Finding the thickness of a film with (001) faces at which Ni2Pd (C2/c) has the density of states near the Fermi level we want

Which thickness of a film with (001) faces brings the density of states near the Fermi level of Ni2Pd (C2/c) to 1.643 states/eV per atom? We accept anything within 0.004 states/eV per atom. To find out, we run vdW-DF in SIESTA. The structures were relaxed beforehand. That was done with PBEsol. The catch is that runs exist for 4.2, 6.3, 8.4 and 10.5 Å and for nothing in between.

The search begins at 10.5 Å, which gives 1.635 states/eV per atom. At the extreme setting used first, the computed value is too low. The remaining settings lie on a single side, and 6.3 Å is taken next. It gives 1.781 states/eV per atom. We have bracketed it. The target falls between 6.3 Å and 10.5 Å. The next run is at 8.4 Å, giving 1.645 states/eV per atom. This is close enough to 1.643 states/eV per atom. We are done, after three runs.